Fermi velocity of CuSn (NiAs type) as a function of strain along [0001] under uniaxial stress

For CuSn (NiAs type), the strain along [0001] under uniaxial stress is sought at which the Fermi velocity equals 11.57 ×10⁵ m/s to within 0.01 ×10⁵ m/s. The runs are done with PBEsol in VASP. The available settings are limited to -2, -1, 0, +1 and +2 %.

The search starts at 0 %, which gives 11.60 ×10⁵ m/s.
With the result too high and only one run so far, a second is made at +1 %: 11.53 ×10⁵ m/s.
The target of 11.57 ×10⁵ m/s falls between the results of the neighbouring settings 0 % and +1 %. No setting lies between them, and neither result is within the tolerance. 0 % gives the closest value, 11.60 ×10⁵ m/s. Linear interpolation estimates the crossing at about +0.4 %.